This search looks for the biaxial strain in the (10-10) plane that brings the strain normal to the plane of BaZrN2 (R-3m) to 0.42 %. A deviation of up to 0.09 % is accepted. All runs use PBEsol in GPAW 26.7.0. Runs were possible only at the settings -1.6, -0.8, +0.8 and +1.6 %.

The starting point is +0.8 %. It gives -0.44 %.

The value obtained so far is too low. Since a crystal that is stretched in a plane usually gets thinner across it, the search moves to -1.6 %. This run gives 0.94 %.

By a linear estimate, the target lies at roughly -0.70 %. The run is made at -0.8 %, the nearest available setting. It returns 0.46 %.

This is close enough to the target value of 0.42 %. The search therefore ends.